Adjusting pressure to reach a set mean nearest-neighbour distance in Si6Ge5C5 (Cm)

The question was which pressure gave Si6Ge5C5 (Cm) a mean nearest-neighbour distance of 1.93 Å, within 0.01 Å. It was answered with calculations using LDA in the unnamed code. The workflow allowed runs at 0, 4, 8 and 12 GPa and at no other settings.

The first run, at 0 GPa, gave 1.96 Å.

The run left the value too high. As pressure usually brings the atoms closer together, the setting was moved to 8 GPa, and the result was 1.93 Å. The tolerance was met at this point, and the search ended.